Finding a crystal with a set shear modulus among crystals that contain gallium

The question is which of 8 crystals that contain gallium has a shear modulus of 20.85 GPa, within 1.00 GPa. The shear modulus is calculated with PET-OMAD-S in UPET, one candidate at a time. Input data: the mean nearest-neighbour distance of each candidate, from earlier calculations.

| candidate | structure | mean nearest-neighbour distance (Å) |
|---|---|---|
| Ga2Pt | antifluorite | 2.563 |
| GaIn3N4 | P-43m | 2.042 |
| AlGaIn2Sb2As2 | Pc | 2.549 |
| Al2Ga2SbAs3 | Pm | 2.479 |
| Al3GaInAs5 | Imm2 | 2.479 |
| Al2GaP2N | I-4m2 | 2.155 |
| AlGa2In3Sb6 | Cm | 2.696 |
| Y6GaPbB2 | P4/mmm | 2.674 |

The choice of candidates relies on earlier results for crystals that contain gallium. There, the shear modulus mostly falls as the mean nearest-neighbour distance rises. Those with a larger mean nearest-neighbour distance mostly have a lower shear modulus.

The search starts with Al3GaInAs5. The calculated shear modulus is 32.65 GPa. Too high. The next pick is Y6GaPbB2, whose mean nearest-neighbour distance is larger, at 2.674 Å. It gives 44.63 GPa. The step to Y6GaPbB2 went the wrong way. The mean nearest-neighbour distance is therefore not the only factor. Since the value is too high, AlGa2In3Sb6 follows. Its mean nearest-neighbour distance of 2.696 Å is larger. The calculation gives 21.47 GPa. The tolerance is met. This crystal is the result of the search.